Which of 12 crystals of space group Pm-3n has a lattice parameter a of 5.0419 Å, within 0.0200 Å? Candidates were calculated one after another with AM05 in VASP. The table below lists the known mean atomic mass of each candidate.

| candidate | mean atomic mass (u) |
|---|---|
| Cr3Si | 46.02 |
| Nb3Sn | 99.36 |
| TiMo3 | 83.93 |
| Ti | 47.87 |
| Nb | 92.91 |
| V3Sn | 67.88 |
| Nb3Sb | 100.12 |
| Nb3Al | 76.43 |
| TaMo3 | 117.20 |
| W | 183.84 |
| V3Si | 45.23 |
| Ta | 180.95 |

For crystals of space group Pm-3n, earlier results indicate that the lattice parameter a is mostly larger where the mean atomic mass is higher. This served as a guide in the search.

The first candidate, Cr3Si, gives a lattice parameter a of 4.4511 Å.

The result falls short of the target. Moving to a higher mean atomic mass, we calculated Ta (180.95 u) and obtained 5.2485 Å.

With the value above the target, we turned to TaMo3, whose mean atomic mass is lower at 117.20 u, giving 5.0480 Å.

The search among crystals stopped here, with the sought crystal identified after three runs.